# Mean nearest-neighbour distance of Cu3Au (Cu3Au type) as a function of pressure

Target: a mean nearest-neighbour distance of 2.547 Å (tolerance 0.004 Å) for Cu3Au (Cu3Au type), adjusted through the pressure. Method: PBEsol, the unnamed code. Calculations are available only at 0, 5, 10, 15 and 20 GPa.

Starting at 0 GPa, the calculation gives 2.625 Å. The value obtained so far is too high, and pressure usually brings the atoms closer together. The search therefore moved to 5 GPa, where the result is 2.601 Å. A straight line through the last two runs reaches the target at about 16.2 GPa. The nearest available setting is 15 GPa, which gives 2.562 Å. A linear estimate based on the last two runs gives about 18.8 GPa. Of the available settings, 20 GPa is closest. It yields 2.546 Å. The result at 20 GPa, 2.546 Å, lies within the tolerance, so the search ends after four runs.